# Finding the strain along [1-100] under uniaxial stress that gives GeO2 (P3_121) a chosen transverse strain

The aim is to set the strain along [1-100] under uniaxial stress so that GeO2 (P3_121) reaches a transverse strain of 0.380 %, to within 0.040 %. Calculations with PBEsol in the unnamed code are used for this. Calculations can be run at -1.6, -0.8, +0.8 and +1.6 %, and at no other setting.

The first run is at +0.8 %. It gives -0.195 %. The result so far is too low. Physics gives a guide here: a crystal that is stretched in one direction usually shrinks across it. Following it, we choose -0.8 % and obtain 0.188 %.

On a straight line through the last two results, the target lies at about -1.60 %. At -1.6 %, the nearest available setting, we get 0.369 %. That is close enough to 0.380 %. The search stops after three runs.